The task is to find, among 9 crystals of the Cu3Au type, one whose elastic constant C12 is 213.83 GPa within 7.00 GPa. Candidates are calculated one by one with r2SCAN, using the unnamed code.

Earlier calculations give the volume per atom of each candidate, as listed in the following table.

```
candidate  volume per atom (Å³)
ScIn3                     22.66
Ti3Au                     16.65
VRh3                      13.43
YIn3                      24.58
PtIr3                     14.46
Ti3Ag                     16.96
GaPt3                     14.92
LaIn3                     27.07
VAu3                      17.10
```

In the search that follows, one guide is the trend seen earlier for crystals of the Cu3Au type: where the volume per atom is larger, the elastic constant C12 is mostly lower.

Calculated first, ScIn3 has an elastic constant C12 of 44.86 GPa. Being too low, the value points to a smaller volume per atom. Accordingly, PtIr3 (14.46 Å³) is calculated next, giving 252.25 GPa. The linear estimate from the last two results is a volume per atom of about 15.98 Å³. Closest to this among those left is Ti3Au at 16.65 Å³, giving 125.69 GPa. According to a straight line through the two most recent results, the target corresponds to a volume per atom of about 15.12 Å³. Of the crystals not yet calculated, GaPt3, with 14.92 Å³, lies nearest, and it gives 194.08 GPa. No further candidate remains whose volume per atom lies between 14.46 Å³ and 14.92 Å³, the range in which the results so far and the rule of the search locate a crystal with 213.83 GPa. The best approach to it was made by GaPt3, at 194.08 GPa, and the search is concluded.